Matching a set band gap for Sr2CaF6 (Immm) by varying the biaxial strain in the (001) plane

To find the biaxial strain in the (001) plane giving Sr2CaF6 (Immm) a band gap of 6.770 eV (tolerance 0.010 eV), a series of PBE+D3 calculations was carried out in SIESTA. The settings open to calculation are limited to 0, +1.2, +2.4 and +3.6 %.

Starting at 0 %, the result is 6.952 eV.

A value above the target from the first run, taken at an end of the range, leaves only one direction open. Next in that direction is +2.4 %, with a result of 6.772 eV.

As this is within the tolerance around the target, the search ends.